Sought among 13 crystals of space group Cm that contain oxygen: a density of 4.2 g/cm³, within 0.1 g/cm³. Candidates are calculated one at a time with PET-OMAD-S in UPET 0.3.1. Already known mean atomic mass per candidate:

```
candidate      mean atomic mass (u)
Zr2TiGeO8                     35.91
W3MoO12                       52.47
AlGa3O6                       33.21
Y3AlO6                        38.97
Sc3AlO6                       25.78
ReW3O12                       58.11
MgZnO2                        30.42
HfSi2Ge4SnO16                 37.49
Zn5CdO6                       44.61
Y2ScNbO7                      38.88
LuAlGaInO6                    48.25
ZrHf2SiO8                     50.36
GaInO3                        46.51
```

Earlier results for crystals of space group Cm that contain oxygen show that a higher mean atomic mass mostly goes with a higher density. This guides the choice of candidates. ReW3O12 first. Its density comes out as 7.1 g/cm³. Above the target, so a lower mean atomic mass is tried next. Zr2TiGeO8, at 35.91 u, gives 4.6 g/cm³. Linear estimate: mean atomic mass of about 32.36 u. Closest remaining candidate AlGa3O6 (33.21 u) gives 5.3 g/cm³. For AlGa3O6 the value went the wrong way, so mean atomic mass is not the only factor. Continuing. Since the value is too high, we look for a lower mean atomic mass. Sc3AlO6 has 25.78 u. It gives 3.8 g/cm³. By a straight line through the last two results, the target lies near a mean atomic mass of 27.76 u. MgZnO2, at 30.42 u, comes nearest and gives 4.3 g/cm³. This crystal is the one looked for, and the search ends here.